### TiAl2 (Cmmm): strain along [100] under uniaxial stress needed for a given volume per atom

The strain along [100] under uniaxial stress is sought at which the volume per atom of TiAl2 (Cmmm) comes to 16.427 Å³, to within 0.010 Å³. Runs use MEAM with LAMMPS 22 Jul 2025. The entries for this crystal cover -2.4, -1.2, 0, +1.2 and +2.4 % and no other settings.

First run: 0 %, giving 16.480 Å³. The last result is too high. As stretching a crystal usually gives it more volume, the next candidate is -2.4 %, whose run gives 16.367 Å³.

Drawing a straight line through the last two runs puts the target near -1.1 %. The closest available setting is -1.2 %, which gives 16.421 Å³. This is within the tolerance of the target, and the search ends after three runs.